Using GFN1-xTB in tblite 0.8.0, I calculate the shear modulus of one candidate at a time, looking among 11 crystals that contain zirconium for a value of 31.7 GPa within 4.0 GPa. For each candidate, the mean nearest-neighbour distance is already known from earlier calculations:

| candidate | structure | mean nearest-neighbour distance (Å) |
|---|---|---|
| ZrSi5C6 | P31m | 1.9469 |
| ZrSi4GeN8 | P1 | 1.7754 |
| Zr4CuAuSe8 | F-43m | 2.5754 |
| ZrSi5N8 | I-4 | 1.7788 |
| ZrWS4 | Pc | 2.4651 |
| ZrTi7N8 | C2/m | 2.0473 |
| ZrSe2 | Pca2_1 | 2.6598 |
| ZrSi4GeN8 | C2/m | 1.8530 |
| ZrNbMo4S12 | Cm | 2.4532 |
| ZrSi5N8 | F-43m | 1.8916 |
| ZrTi5N6 | C2/m | 2.0436 |

I rely on a trend from earlier results for crystals that contain zirconium: those whose mean nearest-neighbour distance is larger mostly have a shear modulus that is lower. The first candidate is ZrSi5N8 (F-43m), and its shear modulus comes out as 98.9 GPa. That is too high, so I turn to a crystal with a larger mean nearest-neighbour distance: ZrWS4, at 2.4651 Å. It gives 30.8 GPa. This crystal meets the target, which ends the search after two runs.